Target: a volume per atom of 11.13 Å³ for AlGa5N6 (Cm), with a tolerance of 0.02 Å³. The setting to vary is the biaxial strain in the (001) plane, and the calculations use PET-OMAD-S in UPET 0.3.1. We can only run the calculations at -1.6, -0.8, 0, +0.8 and +1.6 %.

The search opens with a run at 0 %, which gives 11.23 Å³. The current value is too high. From physics, stretching a crystal usually gives it more volume. That points us to -0.8 %, and the run gives 11.12 Å³. That is within the tolerance, and the search ends after two runs. Interpolation between the runs puts the exact value of 11.13 Å³ at roughly -0.727 %.